**The biaxial strain in the (0001) plane required for a chosen density of states near the Fermi level in Ta4V6SiGe (P-3m1)**

The task is to find the biaxial strain in the (0001) plane that puts the density of states near the Fermi level of Ta4V6SiGe (P-3m1) at 1.04 states/eV per atom, with a tolerance of 0.01 states/eV per atom. We calculate with PBEsol, using VASP 6.6.1. The available settings are -1, 0, +1 and +2 %. There are no runs at any other setting.

At 0 %, the result is 1.02 states/eV per atom.

+1 % next, since the result is too low and a single run shows no direction. It gives 1.07 states/eV per atom. So the target of 1.04 states/eV per atom is bracketed by the neighbours 0 % and +1 %, yet both fall outside the tolerance. That ends the search with no setting found. 0 % is closest, giving 1.02 states/eV per atom. On a straight line between the two, the target would sit at about +0.4 %.